This search looks for the share of Te replaced by Se that gives CdCu2SiTe4 (Aem2) a lattice parameter c of 11.4807 Å, within 0.0400 Å. All runs use r2SCAN in the unnamed plane-wave code. The choice is limited to 0, 12.5, 62.5, 87.5 and 100 %. Runs at other settings are not possible.

The first run is at 100 %. It gives 11.3618 Å. An extreme setting was used for the first run. The value it gave was too low. The search can only move one way from there. 87.5 % came next. It gave 11.4580 Å. This lies within the tolerance. The search ends.